Picking out one of the crystals that contain mercury by its elastic constant C11

Here we search 12 crystals that contain mercury for one whose elastic constant C11 comes to 80 GPa within 1 GPa. Calculations with r2SCAN in the unnamed plane-wave code are run for one candidate at a time.

The following table gives, for each candidate, the mean nearest-neighbour distance found in earlier calculations.

```
candidate           mean nearest-neighbour distance (Å)
BaHgO2 (R-3m)                                    2.1476
BeCdHgSe3 (P3m1)                                 2.4382
Cu2HgSiSe4 (I-42m)                               2.3813
HgCdTe2 (R3m)                                    2.8415
Zn5HgTe5S (P3m1)                                 2.5913
ZnCdHgSe3 (P3m1)                                 2.5576
CdHg2S3 (P3m1)                                   2.5566
CdHg2Te3 (P3m1)                                  2.8427
CdHg2Se3 (P3m1)                                  2.6676
HgZnTe2 (P6_3mc)                                 2.6982
MgCdHgSe3 (P3m1)                                 2.6205
CdHgTeS (P-4m2)                                  2.6490
```

Among crystals that contain mercury, earlier results show that the elastic constant C11 is mostly lower when the mean nearest-neighbour distance is larger. This guided which candidate we tried. The first candidate is MgCdHgSe3, and its elastic constant C11 comes out as 76 GPa. The result is below the target. Following the rule of thumb, we turn to a smaller mean nearest-neighbour distance and try CdHg2S3 (2.5566 Å), which gives 86 GPa. Drawing a straight line through the last two results, we expect the target near a mean nearest-neighbour distance of 2.5949 Å. The closest remaining candidate is Zn5HgTe5S (2.5913 Å), which yields 78 GPa. That lies below the target, so we move to ZnCdHgSe3, which has a smaller mean nearest-neighbour distance of 2.5576 Å. The calculation gives 79 GPa. This is the crystal we were looking for, so the search ends here after four runs.